For Co3Ni3Pt2 (P-4m2), the task is to tune the biaxial strain in the (001) plane until the in-plane stress is 1.0 GPa, within 0.2 GPa. Each setting is calculated with CHGNet 0.3.0 in the chgnet package. The available settings are -2, -1, +1 and +2 %, and any answer must come from this list.

Our first calculation was done at +2 %. It gives 1.9 GPa. Our current value was too high. Physics helps here: more stretching needs more tensile stress. That fixes the side of the next setting, +1 %, and the run there gave 1.0 GPa. The value is within the tolerance, and we stopped the search at this point, after two runs in total.